At which biaxial strain in the (100) plane does the mean nearest-neighbour distance of W2Mo2SeS7 (Cm) reach 2.465 Å, within 0.001 Å? We answer this with GFN1-xTB calculations in tblite 0.8.0. The available settings are 0, +1, +2 and +3 %. No other settings can be run.

We start at +1 %. The result is 2.449 Å. The value so far is too low. Since stretching a crystal usually moves its atoms apart, the next setting is +3 %. It gives 2.465 Å. This value is within the tolerance of the target. The search took two runs in total.